We now use VASP 6.6.1 and PBEsol to find out at what biaxial strain in the (100) plane the density of Cd3HgTe4 (Cm) comes to 6.265 g/cm³, allowing a tolerance of 0.010 g/cm³. We are limited to a fixed set of settings here, namely -1, 0, +1 and +2 %, so no other values can be chosen.

Starting at 0 %, we obtain 6.342 g/cm³. With the value currently too high, we can use the fact that stretching a crystal usually lowers its density. This points us to +2 %, which gives 6.197 g/cm³.

Using a linear estimate based on the last two runs, the target should lie at about +1.1 %. We try +1 %, the nearest available setting, which gives 6.269 g/cm³. This is near enough to 6.265 g/cm³, so we stop after three runs.